The question is which of 11 crystals of two elements has an elastic constant C44 of 94.33 GPa, within 5.00 GPa. The elastic constant C44 is calculated with r2SCAN in the unnamed plane-wave code, one candidate at a time. Previously calculated values of the volume per atom are shown below. Each row is one candidate.

```
candidate	volume per atom (Å³)
Ge3N4 (P6_3/m)	12.3
V7Co (I4/mmm)	12.7
InP (wurtzite)	25.8
SnO2 (P4_2/mnm)	12.1
MoN (NiAs type)	10.0
SrAl2 (cubic Laves)	23.5
Al3Cd (P-6m2)	17.6
TiW2 (I4/mmm)	15.9
ZnO (rock salt)	9.7
ZrIr3 (Cu3Au type)	15.5
MoB2 (P6/mmm)	8.7
```

The choice of candidate relies on earlier results for crystals of two elements. In those results, the elastic constant C44 is mostly lower where the volume per atom is larger.

1. For V7Co, the first candidate, the elastic constant C44 is 45.44 GPa.
2. This is too low. So a crystal with a smaller volume per atom is next: MoB2, with 8.7 Å³. It gives 157.03 GPa.
3. By a straight line through the last two results, the target lies near a volume per atom of 10.9 Å³. The next candidate is MoN, with 10.0 Å³. It gives 94.03 GPa.

This crystal is the one that was searched for.